This section identifies which of 9 crystals of space group P-4m2 that contain selenium has a longitudinal speed of sound of 3.713 km/s, within 0.050 km/s. The longitudinal speed of sound is calculated for one candidate at a time with SevenNet-l3i5 in SevenNet 0.13.0. From earlier calculations, the candidates have the following values of mean nearest-neighbour distance.

| candidate | mean nearest-neighbour distance (Å) |
|---|---|
| Li2VSe2 | 2.55 |
| LiInSe2 | 2.59 |
| Zn2TeSe | 2.56 |
| In3AgAs2Se2 | 2.67 |
| MnBeSe2 | 2.36 |
| Sc3AgAs2Se2 | 2.63 |
| Cd2TeSe | 2.75 |
| Al3AgAs2Se2 | 2.49 |
| Zn2SeS | 2.40 |

The choice of candidates rests on a trend seen in earlier results for crystals of space group P-4m2 that contain selenium, where a larger mean nearest-neighbour distance mostly comes with a lower longitudinal speed of sound.

1. In3AgAs2Se2 is taken first and gives 3.639 km/s.
2. A result below the target calls for a crystal with a smaller mean nearest-neighbour distance. The next candidate, Sc3AgAs2Se2 (2.63 Å), gives 3.709 km/s.

The result matches the target of 3.713 km/s within the tolerance, so this is the crystal that was looked for.